**Searching among films that contain bromine for a given ionisation energy**

Using PBEsol in VASP, we calculate the ionisation energy of one candidate after another from 9 films that contain bromine until one comes within 0.050 eV of 5.904 eV. The crystal structures had been relaxed beforehand with another method, PBE.

The table below lists the band gap of each candidate, taken from earlier calculations.

| candidate | crystal structure | film | band gap (eV) |
|---|---|---|---|
| Cs2BrCl(10-10) | R-3m | 5.9 Å | 3.96 |
| Li5I3Br2(110) | – | 11 Å, Br at the surface | 3.27 |
| TiBrCl(100) | P4/nmm | 11.5 Å | 0.39 |
| RbKIBr(110) | P4/mmm | 14.1 Å | 3.93 |
| KBr(001) | rock salt | 10.1 Å | 4.23 |
| CuAgBr2(11-20) | R3m | 8.4 Å | 0.96 |
| Cd3Br2F4(111) | – | 10 Å, Br at the surface | 1.95 |
| KBrO3(11-20) | R3m | 18.1 Å | 4.06 |
| CsTlBrCl(110) | P4mm | 13.7 Å | 3.26 |

For films that contain bromine, previous results indicate that the ionisation energy is mostly higher where the band gap is larger. The search makes use of this when choosing the next crystal.

We start with Li5I3Br2(110). Its ionisation energy is 5.308 eV. As the result lies below the target, the next choice is KBr(001), with a larger band gap of 4.23 eV. It gives 5.899 eV. The result fits the target, so this is the crystal in question. In all, two runs were made.